### The formation energy of crystals that contain palladium and the search for a target value

The task was to find which of 10 crystals that contain palladium had a formation energy of -0.43 eV/atom, within 0.01 eV/atom. The formation energy was calculated with AM05 in SIESTA for one candidate at a time. The known mean atomic mass of the candidates is listed in the next table.

| candidate | structure | mean atomic mass (u) |
|---|---|---|
| Ag2PdGeO4 | I-4m2 | 57.35 |
| Ag2PdSnO4 | I-4m2 | 63.11 |
| AgAuPdSn | Pmn2_1 | 132.49 |
| PdPtSi2 | Pmn2_1 | 89.42 |
| Ag2PdPbO4 | I-4m2 | 74.17 |
| Ag2AuPd | P-6m2 | 129.78 |
| CuAg2AuPd2Sn2 | Pm | 115.81 |
| InPd5 | P-62m | 107.82 |
| Pd3PtSi2Ge2 | Pm | 89.47 |
| MgPd3 | Cu3Au type | 85.89 |

Earlier results for crystals that contain palladium showed that those with a higher mean atomic mass mostly had a higher formation energy, and this was used to guide the choice of candidates. The first candidate was Ag2AuPd, with a calculated formation energy of -0.04 eV/atom. Since the result was above the target, I moved to a lower mean atomic mass and took Ag2PdPbO4 (74.17 u). This gave -0.43 eV/atom. This matched the target of -0.43 eV/atom, and the search was stopped.